Finding the strain along [110] under uniaxial stress that gives GaAs (zinc blende) the wanted transverse strain

For GaAs (zinc blende), I'm looking for the strain along [110] under uniaxial stress that gives a transverse strain of −0.581 % ± 0.060 %, using LDA in VASP. The settings we could run are -2.4, -1.2, +1.2 and +2.4 %. Nothing in between was computed.

Run 1 at −2.4 % comes out at 0.554 %. The value so far is too high. Since a crystal that is stretched in one direction usually shrinks across it, the next run goes to +1.2 %, which gives −0.283 %. A straight line through the last two runs reaches the target at about +2.5 %. The nearest available setting is +2.4 %, which gives −0.568 %. That is within the tolerance, so the search stops here.